# Si2GeO6 (C222): band gap as a function of biaxial strain in the (001) plane

Which biaxial strain in the (001) plane gives Si2GeO6 (C222) a band gap of 6.32 eV? The tolerance is 0.01 eV. Runs with HSE06@PBE in GPAW settle this. Before these calculations, all structures were relaxed with PBE. Each run must use one of the settings 0, +1, +2 and +3 %.

Starting at 0 % gives a value of 6.40 eV. The first setting tried was the outermost one available. The value it produced was too high. Only one direction is left open. The next run uses +2 % and returns 6.30 eV. The runs at 0 % and +2 % lie on either side of the target. A run at +1 %, in between, gives 6.36 eV. Between +1 % and +2 % there is no further setting. Their results enclose the target of 6.32 eV. Each misses the tolerance. The best available result is 6.30 eV, from +2 %. Interpolating linearly gives about +1.7 % for the target.

The table below lists all runs in the order in which they were made.

| strain (%) | band gap (eV) |
|---|---|
| 0 | 6.40 |
| 2 | 6.30 |
| 1 | 6.36 |